Looking among 9 films with (001) faces for an electron affinity of 1.276 eV within 0.100 eV. Electron affinity is calculated for one candidate at a time, with HSE06@PBE in GPAW. The input structures are PBE relaxed structures.

Each candidate already has a calculated band gap, listed below.

```
candidate,crystal structure,film,band gap (eV)
AgBr(001),rock salt,11.7 Å,2.227
MgC2(001),I4/mmm,14.1 Å,3.455
KF(001),–,"14 Å, K at the surface",7.112
NaF(001),rock salt,9.4 Å,7.657
CsClO4(001),F-43m,16.2 Å,7.083
KNaTe(001),Pnma,18.7 Å,2.514
SiO2(001),P4_2/mnm,6.7 Å,4.251
KBr(001),rock salt,13.4 Å,5.194
GeO2(001),P4_32_12,9.1 Å,3.685
```

The choice is guided by earlier results for films with (001) faces: where the band gap is larger, the electron affinity is mostly smaller. The first candidate, NaF(001), gives 0.961 eV. The result is too low, so KF(001) follows, its band gap smaller at 7.112 eV. Result 0.674 eV. Contrary to the guide, KF(001) is further off. Band gap alone does not set the result. Continuing. The next candidate, KBr(001), has a smaller band gap of 5.194 eV, since the last result was too low. It gives 1.330 eV. This crystal meets the target of 1.276 eV within tolerance. Search ends.